## Search among crystals of space group Pm for a wanted maximum zone-centre phonon frequency without LO shift

Of 11 crystals of space group Pm, which reaches a maximum zone-centre phonon frequency without LO shift of 285 cm⁻¹ (tolerance 20 cm⁻¹)? Each candidate is calculated in turn with PET-MAD-S 1.6 in UPET. Known in advance for all candidates: the mean atomic mass.

```
candidate     mean atomic mass (u)
ZrCrO5                        31.9
LiAg5Pb2                     120.1
Zr4HfTi3Si8                   57.0
Zr3Nb5Si8                     60.2
Al6Sb3As2P                    59.0
Ti3NbSi2Ge2                   54.7
In6Sb3As2P                   102.9
TiPt3Si3Ge                    98.7
PdPt3Si2Ge2                  111.6
AlGa3In4AsN7                  54.3
Zr3TaSi2Ge2                   82.0
```

Earlier results for crystals of space group Pm show that a higher mean atomic mass mostly goes with a lower maximum zone-centre phonon frequency without LO shift. This guides the choice of the next candidate. First run on Ti3NbSi2Ge2: 421 cm⁻¹. The result is too high. The next candidate is Zr3TaSi2Ge2, with a higher mean atomic mass of 82.0 u. It gives 351 cm⁻¹. Straight-line estimate: mean atomic mass 107.7 u. Next: PdPt3Si2Ge2, at 111.6 u. Result 355 cm⁻¹. PdPt3Si2Ge2 does not follow the rule of thumb: its result is further from the target. Other factors besides the mean atomic mass play a part. A higher mean atomic mass should lower the result. Candidate LiAg5Pb2 (120.1 u) gives 275 cm⁻¹. The target was 285 cm⁻¹, and this crystal meets it. Search stopped after four runs.